The study seeks the thickness of a film with (110) faces at which HgS (zinc blende) has a minimum direct gap of 0.758 eV, within 0.050 eV. We run vdW-DF-cx in VASP 6.6.1 to find it. A relaxation with r2SCAN precedes these calculations and fixes the structures. Runs are available at 4.2, 8.3, 12.5 and 16.7 Å and at no other setting.

At 16.7 Å, the first calculation yields 0.269 eV. Because the first run sits at an extreme setting and falls short of the target, every remaining candidate lies on one side of it. The next run uses 12.5 Å and yields 0.449 eV. Since the last step goes the right way but stops short, we move on to 8.3 Å and get 0.724 eV. The result lies within the tolerance, which ends the search after three runs.